**Searching crystals of two elements for a given Fermi velocity**

Here the task is to find, among 17 crystals of two elements, a crystal whose Fermi velocity is 3.751 ×10⁵ m/s, with a tolerance of 0.200 ×10⁵ m/s. Each candidate is calculated separately with PW91, running SIESTA 5.4.2. I should add that the structures themselves were relaxed earlier with PBE, not with the method used for these values. I already know the mean atomic mass of all candidates. Here it is:

| candidate | mean atomic mass (u) |
|---|---|
| CuPt (WC type) | 129 |
| Ni3Au (Fm-3m) | 93 |
| TaW2 (Fmmm) | 183 |
| FePt (WC type) | 125 |
| Ni3Sn (Fm-3m) | 74 |
| FeNi (WC type) | 57 |
| NiRu (R-3m) | 80 |
| HfNb (Cmmm) | 136 |
| HfCo (CsCl type) | 119 |
| Ni3Pd (Fm-3m) | 71 |
| TiFe (CsCl type) | 52 |
| FePd (WC type) | 81 |
| HfNb (CsCl type) | 136 |
| NbIr3 (Cu3Au type) | 167 |
| YCd2 (P6/mmm) | 105 |
| Ni3Pd (Cmmm) | 71 |
| Cu3Pd (Cu3Au type) | 74 |

For crystals of two elements, I know from earlier results that the Fermi velocity mostly rises with the mean atomic mass. Where I need a higher Fermi velocity, I pick a candidate whose mean atomic mass is higher.

For HfNb (CsCl type), the first candidate, I find 4.184 ×10⁵ m/s. Since the value lies above the target, I choose a crystal with a lower mean atomic mass. This is FePt (125 u), which gives 3.633 ×10⁵ m/s. The result lies within the tolerance of the target, which makes this the crystal I wanted.